Sought is the biaxial strain in the (0001) plane at which AlGaO3 (R3c) has a minimum direct gap of 3.750 eV, within 0.020 eV. Calculations with PBE in Quantum ESPRESSO are used. Calculations can be carried out only at -1.6, -0.8, 0, +0.8 and +1.6 %.

The first run, at +0.8 %, gives 3.634 eV.

Since the result is too low and one run does not show the direction, 0 % is tried next. The result is 3.739 eV.

Since the target is reached within the tolerance, the search is complete.